Which of the crystals that contain hafnium has the wanted band gap

Which crystal, of 13 crystals that contain hafnium, reaches a band gap of 3.0 eV, within 0.1 eV? Candidates are calculated singly with LDA in ABINIT. Structures had been relaxed with PBEsol before these calculations.

The mean atomic mass of each candidate is already known:

| candidate | structure | mean atomic mass (u) |
|---|---|---|
| Hf2NbC2N | I4mm | 81.3 |
| HfTiN2 | P4/mmm | 63.6 |
| HfSnO4 | R-3m | 60.2 |
| HfGeSe | P4/nmm | 110.0 |
| HfNi2 | I4/mmm | 98.6 |
| BaHfAl2O6 | I-42m | 46.6 |
| HfTiNO | R3m | 64.1 |
| ZrHfO4 | Pmmn | 55.6 |
| Sr2ZrHfO6 | Fm-3m | 54.1 |
| HfC | rock salt | 95.3 |
| HfSi3Ge2N8 | C2 | 37.1 |
| HfGeO4 | P2_12_12 | 52.5 |
| HfS2 | P2_1/c | 80.9 |

Among crystals that contain hafnium, a higher mean atomic mass has mostly gone with a smaller band gap in earlier results. The choice follows this trend. The search starts with HfTiNO, which gives 0.0 eV. That is too low, so the next candidate has a lower mean atomic mass: BaHfAl2O6, at 46.6 u. It gives 3.4 eV. By a straight line through the two latest results, the target lies near a mean atomic mass of 48.7 u. HfGeO4, at 52.5 u, is nearest and gives 3.0 eV. HfGeO4 meets the target with 3.0 eV, after three runs.